Matching a required lattice parameter c within crystals with the wurtzite structure

I want to find which of the 9 crystals with the wurtzite structure reaches a lattice parameter c of 6.67 Å, within 0.07 Å. To answer this I calculate one candidate at a time with PBEsol+D3 in GPAW 26.7.0. The mean atomic mass of each candidate is known in advance, as listed here.

| candidate | mean atomic mass (u) |
|---|---|
| ZnS | 48.72 |
| LiBr | 43.42 |
| ZnTe | 96.49 |
| BeSe | 43.99 |
| InN | 64.41 |
| GaN | 41.87 |
| InSb | 118.29 |
| AlN | 20.49 |
| GaAs | 72.32 |

Among crystals with the wurtzite structure, a higher mean atomic mass has mostly gone with a larger lattice parameter c in earlier results, so I chose the next candidate on that basis.

I began with ZnTe. Its lattice parameter c comes out as 6.96 Å. The value lies above the target, which points to a lower mean atomic mass. The next candidate is InN, with 64.41 u, and it yields 5.69 Å. That is too low, so the next candidate should have a higher mean atomic mass. I chose GaAs, whose mean atomic mass is 72.32 u. It gives 6.58 Å. I am closing this search without a match after three runs. To reach 6.67 Å, the results and the search rule put the required mean atomic mass between 72.32 u and 96.49 u, and I have no untried candidate in that interval. The nearest result came from GaAs, with 6.58 Å.